This search covers 14 crystals that contain oxygen. The goal is a band gap of 0.9 eV, within 0.2 eV. Candidates are calculated one at a time with PBE+D3(BJ) in VASP 6.6.1. Previous calculations provide the mean nearest-neighbour distance for all candidates. They are listed in the following table.

| candidate | structure | mean nearest-neighbour distance (Å) |
|---|---|---|
| PbSO | P4/nmm | 2.5213 |
| SrMgO2 | P4/mmm | 2.3996 |
| MgSeO | R3 | 1.9852 |
| KYTiTaO6 | P4mm | 2.1035 |
| Al2AsPO8 | P222 | 1.6836 |
| CaH2O2 | P-3m1 | 1.2524 |
| Li4H4SeSO10 | P1 | 1.4677 |
| ZnO | wurtzite | 1.9884 |
| ZnO | zinc blende | 1.9896 |
| NaHO | P2_1/m | 1.4217 |
| CdPb3O4 | P4mm | 2.3092 |
| Bi3SbBr4O4 | I4mm | 2.5577 |
| AlCuSeO | Pmm2 | 2.0349 |
| KHg3O2 | Pmma | 2.3780 |

Earlier results for crystals that contain oxygen show a trend. Those with a larger mean nearest-neighbour distance mostly have a smaller band gap. We use this to choose the next candidate. The first candidate is KHg3O2. Its band gap comes out as 0.0 eV. This is too low. So we pick a crystal with a smaller mean nearest-neighbour distance: KYTiTaO6, with 2.1035 Å. It gives 0.0 eV. We are below the target. Next is MgSeO, with a smaller mean nearest-neighbour distance of 1.9852 Å. Its result is 1.4 eV. By a straight line through the last two results, we need a mean nearest-neighbour distance of about 2.0274 Å. AlCuSeO has 2.0349 Å, the nearest value left. Its result is 0.0 eV. The result is below the target. The next candidate should have a smaller mean nearest-neighbour distance. We take ZnO (wurtzite), whose mean nearest-neighbour distance is 1.9884 Å. It gives 0.8 eV. This is the crystal we were looking for. The search stops here.